# Density of Ga3InN4 (P3m1) as a function of strain along [0001] under uniaxial stress

Task: find the strain along [0001] under uniaxial stress at which Ga3InN4 (P3m1) has a density of 6.42 g/cm³, give or take 0.01 g/cm³. Each run uses PBE+D4 in VASP 6.6.1. Calculations can be run at -3, -2, -1 and 0 %, and at no other setting.

The first run is at −3 %. It gives 6.45 g/cm³.

So far the value is too high. Since stretching a crystal usually lowers its density, the search moves to −2 %. The result is 6.42 g/cm³. That lies within the tolerance. The search is complete after two runs.